## Locating a prescribed surface energy within films that contain gallium

Target: a surface energy of 1.629 J/m², within 0.020 J/m². Candidates: 10 films that contain gallium. Method: LDA in SIESTA, one candidate per run. Known values of the mean nearest-neighbour distance, from previous calculations, for all candidates:

```json
[
  {"candidate": "Ga3AsP2(010)", "crystal structure": "Imm2", "film": "17.5 Å", "mean nearest-neighbour distance (Å)": 2.36},
  {"candidate": "GaInTe5(100)", "crystal structure": "I-4", "film": "11.9 Å", "mean nearest-neighbour distance (Å)": 2.70},
  {"candidate": "GaAs(110)", "crystal structure": "zinc blende", "film": "10.0 Å", "mean nearest-neighbour distance (Å)": 2.43},
  {"candidate": "Ga3As2P(11-20)", "crystal structure": "P3m1", "film": "7.9 Å", "mean nearest-neighbour distance (Å)": 2.38},
  {"candidate": "GaInSb2(11-20)", "crystal structure": "P3m1", "film": "4.4 Å", "mean nearest-neighbour distance (Å)": 2.64},
  {"candidate": "LiGaO2(100)", "crystal structure": "Pna2_1", "film": "8.1 Å", "mean nearest-neighbour distance (Å)": 1.80},
  {"candidate": "GaSb(110)", "crystal structure": "zinc blende", "film": "4.3 Å", "mean nearest-neighbour distance (Å)": 2.60},
  {"candidate": "AlGaAsN(11-20)", "crystal structure": "P3m1", "film": "5.3 Å", "mean nearest-neighbour distance (Å)": 2.01},
  {"candidate": "Ga2O3(100)", "crystal structure": "C2/m", "film": "6.0 Å", "mean nearest-neighbour distance (Å)": 1.86},
  {"candidate": "GaInBiSb(11-20)", "crystal structure": "R3m", "film": "9.1 Å", "mean nearest-neighbour distance (Å)": 2.72}
]
```

The search is guided by earlier results for films that contain gallium, in which a larger mean nearest-neighbour distance mostly came with a lower surface energy.

1. For GaInBiSb(11-20), the first candidate, the surface energy is 0.464 J/m².
2. The value is too low. The candidate LiGaO2(100) has a smaller mean nearest-neighbour distance, 1.80 Å, and its result is 1.640 J/m².

This crystal is the one sought, and the search stops after two runs.